The question here is at which pressure the density of YIr2Si2 (I4/mmm) reaches 11.042 g/cm³, within 0.030 g/cm³, and we answer it with SevenNet-0 calculations in SevenNet. The calculations can only be carried out at 0, 3, 6 and 9 GPa, so the answer has to come from among these settings.

At 6 GPa, the first calculation yields 10.896 g/cm³.

Our current value is too low. Physics points the way here: pressure raises the density. Following that, we moved to 9 GPa and obtained 11.054 g/cm³. That does it: 9 GPa gives 11.054 g/cm³, within the tolerance of the target, after two runs altogether.